The question is which thickness of a film with (11-20) faces gives SrCdSnH2 (P3m1) a band gap of 0.521 eV, within 0.020 eV. It was answered by calculations with r2SCAN in the unnamed code. Bear in mind that we can only look at 7.1, 9.5, 11.9 and 14.2 Å, since those are the settings for which runs can be done here.

A first calculation at 9.5 Å yields 0.743 eV. Too high so far, and one point is not enough to choose a direction. The second run, at 14.2 Å, gives 0.480 eV.

With the target bracketed by 9.5 Å and 14.2 Å, the next setting is 11.9 Å, between them. The result is 0.529 eV. That is close enough to the target of 0.521 eV, and the search ends.